Which of the crystals of space group Pmc2_1 has the wanted density?

Our aim was to find a candidate among 10 crystals of space group Pmc2_1 with a density within 0.30 g/cm³ of 4.98 g/cm³. The calculations were done one crystal at a time in VASP 6.6.1 with r2SCAN. The table below lists the mean atomic mass of each candidate, which we already know.

```
candidate   mean atomic mass (u)
YTaSi2                      81.5
CoPtSi2                     77.5
LiTeH                       45.2
Zn3MoN4                     43.5
GaInSbP                     84.3
Mg3FeSi2O8                  22.4
WMoN2                       77.0
MgZn3O4                     35.6
CoPtSiGe                    88.7
LiHSe                       29.0
```

For crystals of space group Pmc2_1, a higher mean atomic mass usually goes along with a higher density, based on earlier results. This helped us choose the next candidate.

We started with Mg3FeSi2O8, which gives 3.55 g/cm³. This is lower than we want, so we went to MgZn3O4, whose mean atomic mass of 35.6 u is higher. We get 4.98 g/cm³. Since this is within the tolerance of the target, we can stop here.